**Locating a required electron affinity among films with (10-10) faces that contain nitrogen**

Calculations with r2SCAN in VASP are used to find which of 8 films with (10-10) faces that contain nitrogen has an electron affinity of 2.54 eV to within 0.10 eV, treating one candidate at a time.

The table below lists the mean nearest-neighbour distance of each candidate, as obtained in earlier calculations.

```
candidate             crystal structure    film  mean nearest-neighbour distance (Å)
ScGaN2(10-10)                      R-3m   3.6 Å                                 1.97
Al2Ga3SbAs3N3(10-10)               P31m  10.3 Å                                 2.08
Al2GaB3N6(10-10)                   P31m  12.8 Å                                 1.61
Sn3N4(10-10)                     P6_3/m   7.6 Å                                 2.01
AlGa5N6(10-10)                     P31m   4.8 Å                                 1.86
InN(10-10)                     wurtzite   9.2 Å                                 2.10
AlN(10-10)                     wurtzite  13.6 Å                                 1.84
BN(10-10)                      wurtzite   4.4 Å                                 1.42
```

Among films with (10-10) faces that contain nitrogen, earlier results indicate that a larger mean nearest-neighbour distance mostly goes with a larger electron affinity. The search uses this as a guide.

Beginning with Al2GaB3N6(10-10), the calculation yields an electron affinity of 2.18 eV. Since the value falls short of the target, the next candidate should have a larger mean nearest-neighbour distance. The calculation for AlGa5N6(10-10), whose mean nearest-neighbour distance is 1.86 Å, gives 4.01 eV. This is above the target, so a crystal with a smaller mean nearest-neighbour distance is taken next. The choice is AlN(10-10), whose mean nearest-neighbour distance is 1.84 Å, and it gives 2.59 eV. With this result inside the tolerance, the search identifies this crystal as the one sought.